Calculations with PBEsol in VASP determine at which pressure the density of Sr6TeCN2 (P4/mmm) reaches 4.88 g/cm³ within 0.02 g/cm³. Calculations are available only at 0, 2, 4 and 6 GPa.

We start at 0 GPa, which gives 4.55 g/cm³. 2 GPa is chosen next because the value is too low and pressure raises the density. It gives 4.72 g/cm³. A linear estimate from the last two runs puts the target at about 3.9 GPa. The nearest setting available is 4 GPa, which gives 4.88 g/cm³. The result matches the target of 4.88 g/cm³ within tolerance, and no further runs are needed.

All runs described above are listed below in the order in which they were performed.

| pressure (GPa) | density (g/cm³) |
|---|---|
| 0 | 4.55 |
| 2 | 4.72 |
| 4 | 4.88 |